Setting the minimum optical phonon frequency of NaCuS (P4/nmm) by biaxial strain in the (001) plane

This memo records a search for the biaxial strain in the (001) plane at which NaCuS (P4/nmm) has a minimum optical phonon frequency of 61 cm⁻¹, within 1 cm⁻¹, using r2SCAN in GPAW 26.7.0. Runs are available only at the following settings: 0, +1, +2 and +3 %.

At +2 %, the first result is 68 cm⁻¹.

The result is above the target. A second run at +3 % is needed to see which way to go, and it gives 61 cm⁻¹. The target of 61 cm⁻¹ is met within tolerance, and the search stops here.